Question: which of 16 crystals of four elements has a minimum direct gap of 0.985 eV, within 0.100 eV? The minimum direct gap is calculated with LDA in GPAW, one candidate at a time. All crystal structures had been relaxed with another method, PBEsol, before these runs.

Below, the mean atomic mass of each candidate, known in advance.

| candidate | structure | mean atomic mass (u) |
|---|---|---|
| HfTiPb2O6 | Fm-3m | 74 |
| NaAlCd2Te4 | I-42m | 98 |
| LaLuAl2O6 | P-3m1 | 46 |
| SnPb2Te2Se | P-3m1 | 145 |
| Zr2HfTiO8 | Pm | 45 |
| CsLaSn2O6 | I-42m | 61 |
| MgCdTeS | P3m1 | 74 |
| HfSiGe2O8 | P3m1 | 40 |
| CsRbMg2F6 | P4/mmm | 38 |
| AlGa4BAs6 | Cm | 64 |
| CaZn2SeS2 | Imm2 | 52 |
| Al4Ga3As5P2 | Cm | 54 |
| BaCaHf2O6 | P4/mmm | 63 |
| Mg2HgTe2Se | P3m1 | 97 |
| Zn2Cd3Se2S3 | Cm | 72 |
| Rb2CdSe2O6 | R-3m | 49 |

Among crystals of four elements, those whose mean atomic mass is higher have mostly shown a smaller minimum direct gap in earlier results. The search uses this as a guide.

1. First candidate: CsRbMg2F6, with a minimum direct gap of 6.908 eV.
2. To come down, the next choice is SnPb2Te2Se, whose mean atomic mass of 145 u is higher. It gives 0.198 eV.
3. Since the result falls short of the target, the next candidate is chosen with a lower mean atomic mass. This is NaAlCd2Te4, with a mean atomic mass of 98 u, and its calculation yields 1.027 eV.

This crystal is the one the search was looking for.